This section records a search for the pressure that brings the lattice parameter b of Pd4SiGe (Pmmn) to 5.5181 Å, with a tolerance of 0.0050 Å. All runs use r2SCAN in VASP. Calculations are available only at the following settings: 0, 2, 4 and 6 GPa.

The search begins at 0 GPa, which gives 5.6198 Å. The next run uses 4 GPa and gives 5.5477 Å. This choice follows from the value so far being too high, since pressure usually shortens the lattice parameters. The last two runs, joined by a straight line, point to about 5.6 GPa. The nearest setting that can be used is 6 GPa, giving 5.5194 Å. The result agrees with the target of 5.5181 Å within the tolerance, so the search stops here.